For Nb6WC2N5 (P3m1), the mean nearest-neighbour distance depends on biaxial strain in the (0001) plane. Which value gives 2.227 Å, within 0.001 Å? MACE-MPA-0 calculations in MACE 0.3.16 decide. The choice of settings is fixed. Calculations can be done at 0, +0.5, +1 and +1.5 %, and at no other values.

Run one is at 0 %. It yields 2.224 Å.

Here the result is too low. It is known that stretching a crystal usually moves its atoms apart. Following this, we try +0.5 %. It yields 2.227 Å.

The result matches 2.227 Å within the tolerance. We stop here.